The task is to find the biaxial strain in the (0001) plane that brings the mean nearest-neighbour distance of PtSnS4 (P-3m1) to 2.485 Å, within 0.001 Å, with PBE+D3(BJ) calculations in GPAW. Calculations are available only at 0, +0.75, +1.5 and +2.25 %.

The initial run at +2.25 % yields 2.506 Å. It is known that stretching a crystal usually moves its atoms apart. As the current value is too high, the next run uses +0.75 % and gives 2.492 Å. A straight line through the last two runs reaches the target at about 0.00 %. The nearest available setting, 0 %, gives 2.486 Å. With this value inside the tolerance, no further runs are needed.